This entry looks for the biaxial strain in the (001) plane at which HfSiGeN4 (Cm) has a minimum direct gap of 1.37 eV, within 0.03 eV. The runs use PBE in VASP. The settings that can be computed are -2.4, -1.2, 0, +1.2 and +2.4 %.

At 0 %, the first result is 1.57 eV. The result is too high. With only one point, the direction is unknown. A second run at +1.2 % gives 1.45 eV. The next setting comes from a straight line through the last two runs, which gives about +2.0 %. The nearest available choice is +2.4 %. The run there gives 1.31 eV. The results for +1.2 % and +2.4 % lie on either side of 1.37 eV. These two settings are neighbours, so nothing lies between them. Neither is close enough. +2.4 % comes closest, with 1.31 eV. Interpolating in a straight line gives about +1.9 %.